Finding a crystal with a given longitudinal speed of sound among crystals of two elements

The question is which of 12 crystals of two elements has a longitudinal speed of sound of 4.99 km/s, within 0.10 km/s. It is answered by calculating the longitudinal speed of sound of the candidates one by one, with HSE06 in the unnamed code. From earlier calculations, the mean nearest-neighbour distance is already available for every candidate. These values are shown below.

| candidate | structure | mean nearest-neighbour distance (Å) |
|---|---|---|
| RhSn2 | fluorite | 2.74 |
| PtSb | NiAs type | 2.76 |
| ThBi | CsCl type | 3.40 |
| CoGe2 | fluorite | 2.41 |
| CdS | zinc blende | 2.55 |
| CeO2 | fluorite | 2.34 |
| ZnS | rock salt | 2.54 |
| CeS | rock salt | 2.79 |
| LaS | rock salt | 2.93 |
| TaN | rock salt | 2.19 |
| ThBi | NiAs type | 3.26 |
| NbMo | CsCl type | 2.77 |

Earlier results for crystals of two elements show that those with a larger mean nearest-neighbour distance mostly have a lower longitudinal speed of sound. This is used to guide the choice of the next candidate.

The calculation is first made for NbMo, giving 5.79 km/s. The value is too high. The next candidate is therefore LaS, whose mean nearest-neighbour distance of 2.93 Å is larger, and 5.05 km/s is found for it. The crystal that was sought has thus been found.